The question addressed here is at which share of Ta replaced by Zr the volume per atom of TaC (rock salt) reaches 11.59 Å³, within 0.09 Å³, and calculations with VASP at the PBE level are used to answer it. Because runs can be performed only at 0, 25, 50, 75 and 100 %, the discussion that follows is confined to these settings.

The first run, at 75 %, gives 12.52 Å³. Being too high, the value calls for a second run to find the direction, and at 50 % this yields 12.04 Å³.

A straight line through the last two runs reaches the target at about 27 %, and the nearest available setting, 25 %, gives 11.61 Å³. The result is therefore close enough to the target, and the search concluded after three runs.